The aim was to find, among 9 crystals of space group R3m that contain phosphorus, one whose linear thermal expansion coefficient at 300 K is 4.58 ×10⁻⁶/K to within 0.08 ×10⁻⁶/K. I used PET-OMAD-S in UPET 0.3.1 and calculated one candidate at a time. I start from the formation energies obtained in earlier calculations, which the table below gives for each candidate.

```
candidate  formation energy (eV/atom)
InBPN                           −0.22
In4AsP3                         −0.20
AlBPN                           −0.81
In4SbAs2P                       −0.14
Al4SbAs2P                       −0.35
GaInP2                          −0.27
In2AsP                          −0.19
Ga4SbAs2P                       −0.25
In2SbP                          −0.09
```

Among crystals of space group R3m that contain phosphorus, earlier results show that those with a higher formation energy mostly have a larger linear thermal expansion coefficient at 300 K. I used this to guide the choice. I started with InBPN, which gives 4.25 ×10⁻⁶/K. Since the result is too low, the next candidate has a higher formation energy. I chose In2AsP (−0.19 eV/atom), which gives 5.48 ×10⁻⁶/K. Too high, so I looked for a lower formation energy and took In4AsP3 (−0.20 eV/atom). The result is 4.55 ×10⁻⁶/K. I therefore take this crystal as the answer to the search, after three runs in total.